### Crystals that contain carbon screened for a target density

Calculations with r2SCAN in VASP are used to search 9 crystals that contain carbon. The target is a density of 10.03 g/cm³, with a tolerance of 0.30 g/cm³. One candidate is calculated at a time.

We already know the mean atomic mass of all candidates. It is listed below.

```json
[
  {"candidate": "NaSrCO3F (P-6m2)", "mean atomic mass (u)": 27.1},
  {"candidate": "ZrHf3C2N2 (I4/mmm)", "mean atomic mass (u)": 84.8},
  {"candidate": "Si2GeCO8 (C2)", "mean atomic mass (u)": 22.4},
  {"candidate": "Nb3Al2W3C4 (P3m1)", "mean atomic mass (u)": 77.7},
  {"candidate": "Zr2Si3Ge3C2 (R3m)", "mean atomic mass (u)": 50.9},
  {"candidate": "Hf3CN2 (P2_1/m)", "mean atomic mass (u)": 95.9},
  {"candidate": "Hf2TiNb2C2N3 (Imm2)", "mean atomic mass (u)": 65.7},
  {"candidate": "Hf3AlC2 (P6_3/mmc)", "mean atomic mass (u)": 97.7},
  {"candidate": "Al8C5 (R-3m)", "mean atomic mass (u)": 21.2}
]
```

Earlier results suggest a rule that holds for crystals that contain carbon. Where the mean atomic mass is higher, the density is mostly higher as well. We follow this rule in choosing candidates. First, NaSrCO3F is calculated. Its density is 2.92 g/cm³. Too low. We move to a higher mean atomic mass and select Nb3Al2W3C4, with 77.7 u. There the value is 9.98 g/cm³. This is the crystal we were looking for.